The question was which of 9 oxygen-doped crystals that contain nitrogen had a change in volume per atom of 1.6 %, within 0.1 %. We calculated the change in volume per atom one candidate at a time, with r2SCAN in VASP.

We started from earlier results. The table gives the distance to the site's neighbours for each candidate.

```
candidate,crystal structure,defect,mean distance to neighbours (Å)
HfTi3N2,Amm2,"O-doped, cell of 24 atoms",2.1196
Al5InN6,P3m1,"O-doped, cell of 48 atoms",1.9790
GaIn3N4,P3m1,"O-doped, cell of 32 atoms",2.2037
ZrHfTiN3,Imm2,"O-doped, cell of 30 atoms",2.3343
Y3Sc2Al2N7,R3m,"O-doped, cell of 42 atoms",2.3122
Sc3In2N5,C2/m,"O-doped, cell of 30 atoms",2.3384
TiN,NiAs type,"O-doped, cell of 36 atoms",2.1659
Si5GeN8,R-3m,"O-doped, cell of 28 atoms",1.9768
CaN2,I4/mmm,"O-doped, cell of 24 atoms",1.5108
```

Earlier results for oxygen-doped crystals that contain nitrogen showed a pattern. Those with a larger distance to the site's neighbours mostly had a smaller change in volume per atom. This guided the choice.

The first candidate was O-doped GaIn3N4. Its change in volume per atom came out as 0.7 %.

The value fell short, so we moved to a smaller distance to the site's neighbours. O-doped Si5GeN8, at 1.9768 Å, gave 1.0 %.

From the last two results, a straight line pointed to a distance to the site's neighbours near 1.5230 Å. We took O-doped CaN2, whose distance to the site's neighbours was 1.5108 Å. It gave 1.9 %.

The search ended without a match. The results so far and the search rule put the wanted distance to the site's neighbours between 1.5108 Å and 1.9768 Å. No untried candidate lay in that range. The closest result was that of O-doped CaN2, at 1.9 %.